# Among crystals that contain calcium, a crystal with the wanted maximum zone-centre phonon frequency without LO shift

The maximum zone-centre phonon frequency without LO shift of 12 crystals that contain calcium is calculated one by one with PET-MAD-S 1.6 in UPET until one comes within 8.00 cm⁻¹ of 250.37 cm⁻¹. The following table lists the candidates and their mean atomic masses, which are already known.

```
candidate      structure  mean atomic mass (u)
CaPbF4            P2_1/m                  53.9
BaCaSi4           C222_1                  48.3
Ca2ClF3              R3m                  28.8
CaPt               P2_13                 117.6
CaCd3O4            Pm-3m                  55.2
Ca4InBi             P4mm                  80.7
CaLiIn2            F-43m                  69.2
CaMgCl4           P4/mmm                  34.4
Ca3Ag3AsP2         P-62m                  64.5
CaCuAs            I4_1md                  59.5
CaTlBi      half-Heusler                 151.1
CaBeS4            P2_1/c                  29.6
```

Since earlier results for crystals that contain calcium show that those with a higher mean atomic mass mostly have a lower maximum zone-centre phonon frequency without LO shift, the mean atomic mass of each candidate offered a guide to where its maximum zone-centre phonon frequency without LO shift would lie.

1. The first candidate is CaTlBi, and its maximum zone-centre phonon frequency without LO shift comes out as 103.76 cm⁻¹.
2. This is below the target, and CaPt is chosen next for its lower mean atomic mass of 117.6 u. It yields 227.50 cm⁻¹.
3. The result lies below the target. The next candidate therefore has a lower mean atomic mass: Ca4InBi, at 80.7 u, which gives 213.12 cm⁻¹.
4. Against the rule of thumb, Ca4InBi took the result further from the target. The mean atomic mass is therefore not all that matters, and the search proceeds. With the value too low, a candidate with a lower mean atomic mass follows. CaLiIn2, whose mean atomic mass is 69.2 u, gives 250.87 cm⁻¹.

The crystal therefore meets the condition, and no further candidates need to be checked.